# Looking through crystals of space group I4/m that contain oxygen for a target value of minimum direct gap

Goal: among 10 crystals of space group I4/m that contain oxygen, find one with a minimum direct gap of 3.14 eV (tolerance 0.10 eV). Each candidate is calculated separately in VASP 6.6.1 at the mBJ level. Relaxation of the structures was done separately, with PBE, before the runs listed here.

Known mean atomic masses of the candidates:

| candidate | mean atomic mass (u) |
|---|---|
| Sr2SnPbO6 | 59.71 |
| Sr2ScNbO6 | 40.91 |
| Sr2TaGaO6 | 52.19 |
| HfCd2SnO6 | 61.80 |
| SnO2 | 50.24 |
| HfTiPb2O6 | 73.68 |
| Sr2HfSnO6 | 56.84 |
| Sr2MgWO6 | 47.94 |
| HfCd2PbO6 | 70.65 |
| Sr2ZrTiO6 | 41.03 |

Among crystals of space group I4/m that contain oxygen, a higher mean atomic mass mostly goes with a smaller minimum direct gap, according to earlier results. The choice follows this. Starting with SnO2, the minimum direct gap comes out at 3.36 eV. Since the value is too high, a crystal with a higher mean atomic mass is chosen next. This is Sr2TaGaO6, with 52.19 u, and it gives 5.24 eV. For Sr2TaGaO6 the value went the wrong way. The mean atomic mass alone does not decide the outcome. Since the value is too high, a crystal with a higher mean atomic mass is chosen next. This is HfTiPb2O6, with 73.68 u, and it gives 3.11 eV. This is the crystal that was looked for, so the search stops here.